The question is which of 13 crystals of space group Pmm2 has a density of 2.760 g/cm³, within 0.100 g/cm³. The density is calculated for one candidate at a time with rVV10 in the unnamed code. The candidates are listed below with their mean atomic mass, which is known beforehand.

```json
[
  {"candidate": "Sr2NbBiO6", "mean atomic mass (u)": 57.31},
  {"candidate": "TaWCN", "mean atomic mass (u)": 97.70},
  {"candidate": "TiWMo2Te8", "mean atomic mass (u)": 120.37},
  {"candidate": "AlGa2BP4", "mean atomic mass (u)": 37.64},
  {"candidate": "Ba2TaBiO6", "mean atomic mass (u)": 76.06},
  {"candidate": "SnPbO2", "mean atomic mass (u)": 89.48},
  {"candidate": "NbWMo2Se8", "mean atomic mass (u)": 91.70},
  {"candidate": "AlGaS2Br2", "mean atomic mass (u)": 53.44},
  {"candidate": "ZnSn3O4", "mean atomic mass (u)": 60.69},
  {"candidate": "ReMo3Se8", "mean atomic mass (u)": 92.15},
  {"candidate": "Sr2TaBiO6", "mean atomic mass (u)": 66.12},
  {"candidate": "Ca2TaBiO6", "mean atomic mass (u)": 56.61},
  {"candidate": "Al2In2P3N", "mean atomic mass (u)": 48.82}
]
```

For crystals of space group Pmm2, previous calculations indicate that the density is mostly higher where the mean atomic mass is higher. The candidates are selected on this basis. The first candidate is ReMo3Se8, whose density comes out as 7.200 g/cm³. The value lies above the target. Choosing a lower mean atomic mass, the next candidate is Ca2TaBiO6 at 56.61 u, giving 5.604 g/cm³. Since the value is too high, the search moves to a lower mean atomic mass and takes AlGa2BP4 (37.64 u), which yields 2.764 g/cm³. Since this crystal matches the target of 2.760 g/cm³, the search concludes with it.